The aim here is to find the pressure at which TaNbO5 (Immm) has a lattice parameter a of 3.818 Å to within 0.002 Å. We address this with AM05 in SIESTA. Runs are available at 0, 1.5, 3 and 4.5 GPa and at no other settings.

The first run, at 0 GPa, gives 3.837 Å. The value so far is too high. Since pressure usually shortens the lattice parameters, the next run moved to 1.5 GPa, which gave 3.828 Å.

The linear estimate based on the last two runs is about 3.2 GPa. Running at 3 GPa, the nearest setting on offer, gives 3.821 Å. We are closer now but not there yet, so we went on to 4.5 GPa and found 3.813 Å. No available setting meets the tolerance. The target of 3.818 Å lies between the results for the neighbouring settings 3 GPa and 4.5 GPa, but neither is close enough. The nearer of the two is 3 GPa, at 3.821 Å, and a straight line between the two results reaches the target at about 3.6 GPa.